## Matching a required formation energy within crystals that contain aluminium

I am looking for a crystal among 15 crystals that contain aluminium whose formation energy is -0.2653 eV/atom, give or take 0.0600 eV/atom. Each candidate is calculated separately with r2SCAN in VASP.

For each candidate, the mean nearest-neighbour distance is known from earlier calculations:

| candidate | structure | mean nearest-neighbour distance (Å) |
|---|---|---|
| LuAlGa2S6 | R3 | 2.38 |
| AlAgSe2 | R3m | 2.41 |
| Al2Ga2SbAs3 | Amm2 | 2.48 |
| Sc3AlO | Pm-3m | 2.37 |
| Be2AlNi3 | P-3m1 | 2.28 |
| Al2Ni | I4/mmm | 2.54 |
| AlIr | P2_13 | 2.50 |
| LaYAl2O6 | Imm2 | 1.98 |
| Al4GaAsP4 | Cm | 2.37 |
| Al6Cu5Ag | Pmmm | 2.60 |
| Al4RhIr3 | Im-3m | 2.59 |
| AlGaSbN | Pmm2 | 2.13 |
| Al2InBi2As | Cm | 2.60 |
| TiAl | WC type | 2.85 |
| AlGa2N3 | P6_3mc | 1.92 |

Among crystals that contain aluminium, a larger mean nearest-neighbour distance has mostly gone with a higher formation energy in earlier results, so I chose the next candidate on that basis.

The first calculation, for Sc3AlO, gives a formation energy of -1.5873 eV/atom. That is too low, so the next candidate should have a larger mean nearest-neighbour distance. I chose TiAl, whose mean nearest-neighbour distance is 2.85 Å. It gives -0.2723 eV/atom. This is the crystal I was looking for, so the search ends here.